The objective is a minimum direct gap of 4.34 eV for ScTaO4 (Cmc2_1), to within 0.01 eV, by adjusting the pressure. Each run is an r2SCAN calculation in VASP. Structural relaxation was carried out in advance with PBEsol, not with the method used for the values reported here. Calculations are available only at the following settings: 0, 3, 6 and 12 GPa.

The first run, at 3 GPa, gives 4.19 eV. With the value too low and only one run available, the correct direction is unknown. A run at 6 GPa gives 4.35 eV. This is within the tolerance of the target, and the search ends. An interpolation between the runs places the exact value of 4.34 eV at approximately 5.81 GPa.